The question addressed here is what biaxial strain in the (001) plane gives MgSb2O6 (P4_2/mnm) a minimum direct gap of 3.19 eV, allowing a deviation of 0.02 eV. It is answered by calculations with PBE0@PBE in GPAW 26.7.0. All calculations start from structures relaxed with PBE. The setting may take the values -1.5, 0, +1.5 and +3 % and no others.

The value obtained at -1.5 %, the starting point, is 3.62 eV.

With the first run at the outermost setting and its value too high, only settings on the opposite side are left to consider. The next run, at +1.5 %, gives 3.33 eV.

A linear estimate from the last two results places the target near +2.9 %, so the next run is made at +3 %, yielding 3.19 eV.

This value meets the target within the tolerance, and the search is therefore complete.